Setting the pressure for a target maximum zone-centre phonon frequency without LO shift in WMoO6 (P4mm)

We look for the pressure that gives WMoO6 (P4mm) a maximum zone-centre phonon frequency without LO shift of 998.8 cm⁻¹, within 1.0 cm⁻¹, using PBE calculations in Quantum ESPRESSO. The available runs cover 0, 1.5, 3 and 4.5 GPa and nothing in between.

We start at 0 GPa and obtain 989.7 cm⁻¹.

The search began at one boundary of the settings, where the value proved too low. Moving to the only side left, it tries 1.5 GPa and finds 999.3 cm⁻¹.

The value meets the target of 998.8 cm⁻¹ within the tolerance. The search is complete after two runs.